### AuCl3 (P2_1/c): setting the minimum direct gap by adjusting the pressure

You wanted to know what pressure brings the minimum direct gap of AuCl3 (P2_1/c) to 3.546 eV, give or take 0.010 eV. I ran evGW0@r2SCAN calculations in VASP to find out. The structures had already been relaxed with r2SCAN+D3(BJ) before any of these calculations. We can run at 0, 0.5, 1, 1.5 and 2 GPa, but not at anything in between or beyond those.

Starting at 0 GPa, I obtained 3.646 eV. The first run used a setting at one end of the range, and its result was too high. That leaves only the settings on one side, so I tried 0.5 GPa next, which gave 3.546 eV. That falls within the tolerance, so no further runs were needed.